**W (bcc): finding the right pressure for a target Fermi velocity**

Take W (bcc). Which pressure gives it a Fermi velocity of 8.285 ×10⁵ m/s, to within 0.020 ×10⁵ m/s? We'll find out by running PBEsol in Quantum ESPRESSO. Runs are possible at 0, 4, 8 and 12 GPa. That's the full list.

At 0 GPa, the result is 8.250 ×10⁵ m/s. That's our starting point. Too low at the extreme setting. So we can drop that end and look only the other way. 4 GPa is next. The result is 8.348 ×10⁵ m/s. Between 0 GPa and 4 GPa there is nothing else to try. The target 8.285 ×10⁵ m/s lies between them, yet both results miss the tolerance. We report 0 GPa, with 8.250 ×10⁵ m/s, as the closest. A straight line between the two suggests 1.4 GPa.